The aim is to find which of 9 films with (110) faces has an ionisation energy of 4.46 eV, within 0.08 eV. The ionisation energy is calculated for one candidate at a time with PBEsol in GPAW. For each candidate, the band gap has been determined in earlier calculations:

| candidate | crystal structure | film | band gap (eV) |
|---|---|---|---|
| CdO(110) | zinc blende | 10.7 Å | 0.4 |
| HfC(110) | zinc blende | 14.1 Å | 0.2 |
| H4BrN(110) | P-43m | 11.2 Å | 3.8 |
| Ba2PtH6(110) | Cmce | 5.4 Å | 2.0 |
| SiGe(110) | zinc blende | 11.7 Å, H-capped | 0.9 |
| SnPbTe2(110) | P4/mmm | 9.5 Å | 0.2 |
| Rb2IBr(110) | P4/mmm | 17.7 Å | 4.0 |
| LiTeH(110) | Pmc2_1 | 11.2 Å | 2.2 |
| SiGe2Sn(110) | I-42d | 4.1 Å, H-capped | 1.8 |

Earlier results for films with (110) faces show that a larger band gap mostly goes with a higher ionisation energy. This tendency guided the choice of candidates.

The first calculation, for HfC(110), yields an ionisation energy of 3.17 eV. This result is too low, so a crystal with a larger band gap is taken next: LiTeH(110), with 2.2 eV. It gives 4.97 eV. From the last two results, a linear estimate gives a band gap of roughly 1.6 eV. The nearest remaining candidate, SiGe2Sn(110), has 1.8 eV and gives 4.93 eV. The result lies above the target, so SiGe(110), whose band gap is smaller at 0.9 eV, is calculated next. It yields 4.45 eV. This crystal is therefore the one sought.